Goal: among 10 crystals that contain tin, find one with a band gap of 2.269 eV within 0.090 eV. The band gap is computed with LDA in GPAW 26.7.0 for one candidate after another. All structures used here had already been relaxed with PBE. The mean atomic mass of each candidate is known in advance, as listed here.

```
candidate           mean atomic mass (u)
Cd2SnO4 (Pbam)                     58.22
Ge2SnTe3 (Cm)                     107.80
Rb2SnCl6 (Fm-3m)                   55.82
NbSiSnC (P3m1)                     62.93
ZrSn2 (Fddd)                      109.55
NiCuAg4Sn2 (Pm)                    98.89
SnSiO4 (I-4)                       35.13
ZnCdSn2Sb4 (I-42m)                112.78
Cu2AgPd3Sn2 (Pm)                   98.96
Zr2SnPbO6 (P4/mmm)                 60.44
```

Earlier results for crystals that contain tin show that those with a higher mean atomic mass mostly have a smaller band gap. This relation guides the choice among the candidates. The first candidate is ZnCdSn2Sb4, with a band gap of 0.000 eV. Since the result is below the target, I picked a crystal with a lower mean atomic mass: Cd2SnO4, at 58.22 u. It gives 0.265 eV. Below the target, so next comes SnSiO4, whose mean atomic mass is lower at 35.13 u. It gives 3.030 eV. The value lies above the target, which points to a higher mean atomic mass. The next candidate is Rb2SnCl6, with 55.82 u, and it yields 2.258 eV. That is within tolerance of the target, so this is the crystal the search was for.